This part records a search among 12 crystals that contain copper for a density of 8.1 g/cm³, within 0.4 g/cm³. Each candidate was calculated on its own with PBEsol in VASP 6.6.1.

I already had the mean atomic mass of each candidate. The list follows.

```
candidate      structure  mean atomic mass (u)
Zn3Cu2O5             R3m                 40.32
Zn4CuO5             Imm2                 40.51
CoCu2RhIr2          Pmm2                112.23
Ni2CuAg            F-43m                 72.20
ZnCu2GeTeSe3          P1                 78.70
TiTlCuN2           P-4m2                 68.76
InCu4Ag            F-43m                 79.48
Al7CuRu8          I4/mmm                 66.31
Ta3Cu         Cu3Au type                151.60
Ba2CuSe3             P-6                 95.85
TiAlCu              P3m1                 46.13
AlGaCu6             Pmm2                 59.75
```

In my earlier results for crystals that contain copper, those with a higher mean atomic mass mostly also have a higher density. I used this to guide the choice, but only within crystals that contain copper.

For the first candidate, Ta3Cu, I obtained 15.5 g/cm³. The value lies above the target, so I went on to InCu4Ag, whose mean atomic mass is lower (79.48 u). It gave 9.5 g/cm³. From a linear estimate through the last two results, the target lies near a mean atomic mass of 62.65 u. The closest remaining candidate is AlGaCu6, at 59.75 u. It gave 8.3 g/cm³. This crystal is the one I was looking for, so the search ends here.